**Worked example: finding the pressure at which Al2GaAs2P (P3m1) reaches a chosen minimum direct gap**

Let us find the pressure at which Al2GaAs2P (P3m1) reaches a minimum direct gap of 1.48 eV, to within 0.01 eV. We try settings one at a time, calculating each with PySCF at the PBE+D3(BJ) level. The atomic positions and cell shapes were taken from a relaxation with PBEsol. Only the settings 0, 0.5, 1 and 2 GPa are open to us, so we work with these.

At 0 GPa, the first calculation gives 1.41 eV. We began at one end of the range and got a value below the target. The search can only continue in one direction now. Trying 0.5 GPa gives 1.45 eV. Using a linear estimate through the last two points gives about 0.88 GPa. The nearest setting is 1 GPa, and there the value is 1.48 eV. This meets the target of 1.48 eV within the tolerance, which took three runs in all.